In this section I look for the biaxial strain in the (001) plane that brings the band gap of KNaPt4Se3S3 (Cm) to 0.94 eV, within 0.01 eV, with calculations done in SIESTA 5.4.2 at the PW91 level. Before these calculations, the structures of the crystals had been relaxed with a different method, PBE. Only the settings -1.6, -0.8, 0, +0.8 and +1.6 % were available for the runs.

The first run, at 0 %, gives 1.00 eV.

The result is above the target, but with only one run it is not clear in which direction to change the setting, so I ran a second calculation at +0.8 %, giving 0.97 eV.

A straight line through the last two runs reaches the target at about +1.60 %, so the next run was made at the nearest available setting, +1.6 %, which gives 0.94 eV.

This meets the target of 0.94 eV within the tolerance, which brought the search to an end.